The task is to find the pressure that brings the effective hole mass of LiHf2SbO6 (I-42m) to 1.306 mₑ, within 0.020 mₑ. Calculations with PBE in SIESTA 5.4.2 answer it. A relaxation with PBEsol provides the crystal structures for these calculations. We restrict the search to 0, 2, 4 and 8 GPa, since the setup allows runs at these settings only.

At 0 GPa, the first calculation yields 1.434 mₑ. At the outermost setting the first run gives a value that is too high. The remaining candidates all lie on one side, and the next run, with 4 GPa, gives 1.238 mₑ.

A straight line through the last two runs reaches the target at about 2.6 GPa. The nearest available setting is 2 GPa, and it gives 1.349 mₑ. Between 2 GPa and 4 GPa, which sit next to each other among the available settings, the result crosses 1.306 mₑ without either run landing within the tolerance. The search reports 2 GPa as the closest, at 1.349 mₑ. Linear interpolation gives about 2.8 GPa.